## Finding the right share of Te replaced by Se for a chosen mean nearest-neighbour distance in CdSn2Pb3Te6 (Cmmm)

The question here is which share of Te replaced by Se brings the mean nearest-neighbour distance of CdSn2Pb3Te6 (Cmmm) to 3.008 Å, within 0.006 Å. We answer it with PET-OMat-S calculations in UPET 0.3.1. Runs are possible at 0, 33.3, 50, 83.3 and 100 %, and at no other settings.

The first run, at 100 %, gives 2.957 Å. The opening run sat at one end of the range of settings, and its value was too low. With only one direction left to explore, we move to 83.3 %, which produces 2.991 Å. This is closer, but not there yet. The next run goes further, to 33.3 %, and gives 3.114 Å. The results at 33.3 % and 83.3 % fall on either side of the target, so we try 50 %, between the two. It gives 3.007 Å. With this result inside the tolerance, the search is complete after four runs.